### Finding a target Young's modulus among crystals that contain carbon

We look among 14 crystals that contain carbon for one with a Young's modulus of 92.5 GPa, within 9.0 GPa. The Young's modulus is calculated with GFN1-xTB in tblite, one candidate after another. For each candidate, the volume per atom is already known from earlier calculations, and we list it below.

```
candidate	structure	volume per atom (Å³)
NbSi4C5	I-4m2	11.817
TiC	zinc blende	11.968
Si4SnC5	Imm2	11.608
Si3Ge3PbC	Pmm2	21.386
Si2Ge3C5	Cm	12.140
GeSnC8	R3m	8.371
HfTi6C7	R-3m	10.080
TiSi4C5	R3m	11.273
TiV2C3	Immm	8.873
GeC	R-3m	12.923
Si4SnC5	R3m	11.661
Si5Ge2SnC4	P3m1	15.056
GeC3	P-4m2	8.622
TiSi3C4	P-4m2	11.317
```

For crystals that contain carbon, earlier results indicate that the Young's modulus is mostly lower where the volume per atom is larger. The choice of candidates follows this trend.

For TiV2C3, the first candidate, the calculation yields 317.5 GPa. To bring the value down, the next candidate is Si5Ge2SnC4, with a larger volume per atom, namely 15.056 Å³. Its result is 150.5 GPa. We are above the target, so a crystal with a larger volume per atom comes next. For Si3Ge3PbC, with 21.386 Å³, the value is 98.6 GPa. The result agrees with the target within the tolerance, so the search ends with this crystal.